We want to find the biaxial strain in the (11-20) plane at which the mean nearest-neighbour distance of MnZn4S5 (P3m1) comes to 2.357 Å, to within 0.001 Å, and use PBE calculations in VASP 6.6.1 for this purpose. We cannot choose the setting freely, because runs are possible only at -2.4, -1.6, -0.8 and 0 %.

The search begins at 0 %, where the value is 2.367 Å. Our current result is too high. We know from physics that stretching a crystal usually moves its atoms apart. This points to −1.6 % as the next setting, and the calculation gives 2.347 Å. Drawing a straight line through the last two results, we expect the target near −0.80 %. We run the closest available setting, −0.8 %, and obtain 2.357 Å. Since this lies within the tolerance, no further runs are needed. In total the search took three runs.

Each run mentioned above appears in the table that follows, in the sequence in which it was carried out.

```
strain (%)  mean nearest-neighbour distance (Å)
0                                         2.367
−1.6                                      2.347
−0.8                                      2.357
```